The lattice parameter c of Zr3Hf3Al6C10 (P3m1) depends on the pressure. We seek the setting that gives 27.324 Å, within 0.020 Å, using calculations with PBE in VASP. Only the settings 0, 2.5, 5 and 10 GPa may be used for runs. Intermediate values are not accessible.

Starting at 0 GPa, we obtain 27.581 Å. We know from physics that pressure usually shortens the lattice parameters. With the present value too high, the appropriate next setting is 5 GPa, and the calculation there gives 27.324 Å. This agrees with the target within the tolerance, and the search concludes.